The transverse speed of sound of 11 crystals of space group Imm2 is computed candidate by candidate at the PBEsol level in VASP until a value of 1.379 km/s within 0.090 km/s is obtained.

The volume per atom of each candidate, as known from earlier calculations, is listed in the following table.

| candidate | volume per atom (Å³) |
|---|---|
| B3Sb2As | 16.42 |
| AlIn2SbP2 | 26.46 |
| CdHg4Te5 | 34.54 |
| AlGa2AsN2 | 14.21 |
| Al3Sb2As | 27.05 |
| MgZn3CdSe5 | 24.23 |
| Zn2BeSeS2 | 18.37 |
| Hg3TeSeS | 29.58 |
| AlIn2P2N | 19.56 |
| CdHg4S5 | 25.38 |
| Cd2HgS3 | 25.04 |

Candidates are selected on the basis that, for crystals of space group Imm2, earlier results mostly link a larger volume per atom with a lower transverse speed of sound.

1. For CdHg4S5, chosen as the starting candidate, the transverse speed of sound is found to be 1.513 km/s.
2. The value exceeds the target, so a candidate with a larger volume per atom is chosen. For AlIn2SbP2 (26.46 Å³), 2.573 km/s is obtained.
3. This result for AlIn2SbP2 runs counter to the rule of thumb, so the volume per atom cannot be the sole determining factor. The search continues with the remaining candidates. As the result is too high, CdHg4Te5 is calculated next, its volume per atom of 34.54 Å³ being larger. It yields 1.374 km/s.

This result is within the tolerance, so this crystal was identified as the one sought.